Which crystal has a volume per atom of 10.723 Å³, within 0.400 Å³? There are 8 crystals of space group P2_13 to choose from. We calculate the volume per atom for one at a time, with WC in SIESTA 5.4.2.

The table lists the known mean atomic mass of each candidate.

```
candidate  mean atomic mass (u)
CoSi                      43.51
FeGe                      64.24
FePb                     131.52
RuTeSe                   102.55
CoGe                      65.78
PtSi                     111.58
HfSn                     148.60
FeSi                      41.97
```

Earlier results for crystals of space group P2_13 show that those with a higher mean atomic mass mostly have a larger volume per atom. We use this to choose the next candidate.

Start with FeGe. Its volume per atom is 12.423 Å³.

This is too high. So we pick a crystal with a lower mean atomic mass: CoSi, with 43.51 u. It gives 10.677 Å³.

This crystal is the one we were looking for.